**TlBiS2 (R-3m): finding the strain along [11-20] under uniaxial stress that gives a chosen mean nearest-neighbour distance**

At which strain along [11-20] under uniaxial stress does the mean nearest-neighbour distance of TlBiS2 (R-3m) come to 2.889 Å, within 0.001 Å? I answered this with PBEsol calculations in VASP. Runs can be done at -3.6, -2.4, -1.2 and 0 % and at no other setting.

I began with a run at 0 % and got 2.904 Å.

The value so far is too high. Since stretching a crystal usually moves its atoms apart, I moved to −1.2 %, which gave 2.899 Å.

A straight line through the last two runs reaches the target at about −3.6 %. The nearest setting available is −3.6 %, and it gave 2.889 Å.

Since this lies within the tolerance, no further runs were needed. The search took three runs in total.